The aim of this series of runs is to find the pressure at which the density of MoSe2 (P6_3/mmc) reaches 7.00 g/cm³, within 0.02 g/cm³. Each run is a rev-vdW-DF2 calculation in VASP 6.6.1. The settings available for runs are 0, 1, 2 and 3 GPa, and each run uses exactly one of them.

The first run, at 2 GPa, gives 7.14 g/cm³. The result up to here was too high. Given that pressure raises the density, the appropriate next setting was 0 GPa, and it gave 6.86 g/cm³.

Drawing a straight line through the two most recent results puts the target at about 1.0 GPa. The closest setting that can be used is 1 GPa, which gives 7.01 g/cm³. At 1 GPa the calculation gives 7.01 g/cm³, close enough to 7.00 g/cm³, and the search ends after three runs.

The runs described above are summarised in the table that follows, listed in the order in which they were run.

```
pressure (GPa)  density (g/cm³)
2                          7.14
0                          6.86
1                          7.01
```